## Selecting by band gap among crystals of four elements

My question here is which of 9 crystals of four elements reaches a band gap of 0.39 eV, with a tolerance of 0.07 eV. I answered it by calculating candidates one after another with PBE+D3(BJ) in GPAW. I did not relax the structures with the method used for the properties but beforehand, with PBEsol. I list here the mean atomic mass of the candidates, a quantity already available for all of them.

\begin{tabular}{lrr}
\hline
candidate & structure & mean atomic mass (u) \\
\hline
CdSnBiP & R3m & 117.77 \\
LaAlGaSb3 & P3m1 & 100.15 \\
Al3Ga3AsP5 & Cm & 43.33 \\
AlGaAg2Se4 & I-4 & 78.54 \\
Ga2In2SbP3 & Pmm2 & 72.97 \\
Al2Ag2SeS3 & C2 & 55.61 \\
Al2GaIn3N6 & P31m & 46.02 \\
Li4ZnAg2Ge & R3m & 47.69 \\
Na2ZnSnO4 & C2/m & 36.76 \\
\hline
\end{tabular}

To choose among the candidates, I rely on a trend seen in earlier results for crystals of four elements: where the mean atomic mass is higher, the band gap is mostly smaller.

The search starts with Al2Ag2SeS3. Its band gap is 1.73 eV.

The result is above the target. Moving to a higher mean atomic mass, I took LaAlGaSb3, at 100.15 u, which gives 0.35 eV.

This is the crystal I was looking for, so the search ends here, after two runs.